We now ask which of 12 crystals that contain tantalum has a density of 11.445 g/cm³, within 0.300 g/cm³, calculating the density for one candidate at a time with PET-OMat-S in UPET 0.3.1.

We already know the mean atomic mass of all the candidates, and it is given in the following table.

```
candidate  structure  mean atomic mass (u)
Ta2NbVC2        P3m1                 88.30
SrTaNO2       I4/mcm                 62.91
TiTaAg2       P4/mmm                111.14
TaNbRu9W        P3m1                113.94
Ta2AsP          Imm2                116.95
Ta2Re3          R-3m                184.11
TaSi7C8         P3m1                 29.60
Ta2Nb3Mo       P-3m1                122.76
Ta3Mo2        I4/mmm                146.95
YTaC2           R-3m                 73.47
TiTaC           Cmmm                 80.28
Zr3TaSi8        C222                 56.61
```

Within crystals that contain tantalum, earlier results show that a higher density is mostly found together with a higher mean atomic mass, and we let this guide the choice. The search opens with Ta2Re3, whose calculated density is 18.861 g/cm³. This is too high, so a crystal with a lower mean atomic mass is chosen next: TiTaAg2, with a mean atomic mass of 111.14 u. It gives 10.609 g/cm³. If we draw a straight line through the last two results, the target falls at a mean atomic mass of roughly 118.53 u. The closest remaining candidate is Ta2AsP, at 116.95 u, which yields 11.602 g/cm³. That falls within the tolerance, so the search ends here with this crystal after three runs.